**Selecting among crystals of three elements by effective hole mass**

The question is which of 15 crystals of three elements has an effective hole mass of 0.82 mₑ, within 0.04 mₑ. The effective hole mass is calculated with optB88-vdW in SIESTA 5.4.2, for one candidate at a time.

The following table collects known values. It lists the band gap of each candidate, as found in earlier calculations.

```
candidate         structure  band gap (eV)
ZnCd3S4                  Cm            1.2
Cu3AgO2                R-3m            0.6
KPbCl3     cubic perovskite            2.2
Ba2TeS               P4/mmm            2.1
Mg5Se2S3                R3m            2.8
Al3Sb2As              I-4m2            1.0
LaYO3                  P3m1            4.0
LaScO3                 R-3c            4.0
Ga3AlN4                  Cm            2.2
InPO3                   R3m            0.6
ScGaN2                 R-3m            1.5
B2PN                  P-4m2            0.7
LuYO3                  P3m1            4.2
Al2TeSe                  Cm            1.1
LiScO2             P4_12_12            4.3
```

Earlier results for crystals of three elements show that those with a larger band gap mostly have a larger effective hole mass. This guides the choice. The search starts with ZnCd3S4. It gives 0.35 mₑ. This lies below the target. A crystal with a larger band gap is tried next: ScGaN2, at 1.5 eV. The result is 0.62 mₑ. A linear estimate from the last two results places the target near a band gap of 1.7 eV. The closest remaining candidate is Ba2TeS (2.1 eV). It gives 0.42 mₑ. This is further from the target than before, although the rule of thumb said otherwise. The case of Ba2TeS shows that the band gap is not all that counts. The search goes on. To bring the value up, KPbCl3 is chosen for its larger band gap of 2.2 eV. It yields 0.21 mₑ. For KPbCl3, the value moved away from the target, against the rule. The band gap alone does not decide the result. The search continues. Being too low, the result points towards a larger band gap. The choice falls on Mg5Se2S3 (2.8 eV), which gives 0.78 mₑ. This crystal fits. Five runs were made in all.